The goal is a band gap of 2.25 eV for HfSiC2 (P6_3mc), within 0.01 eV, by adjusting the biaxial strain in the (0001) plane. The runs below were done with GLLB-SC in GPAW. For the structures themselves, a relaxation with PBE was done first, and these calculations start from it. The set of settings is fixed at 0, +0.5, +1 and +1.5 %, and runs outside that set are not possible.

A first run at 0 % comes out at 2.22 eV. At an end of the range, the first value was too low. There is nothing further out to try, so the search steps inward to +1 %, where the value is 2.29 eV. Drawing a straight line through the last two points puts the target near +0.43 %. I used +0.5 %, the closest available setting, and got 2.26 eV. This result is close enough to 2.25 eV, and the search ends after three runs.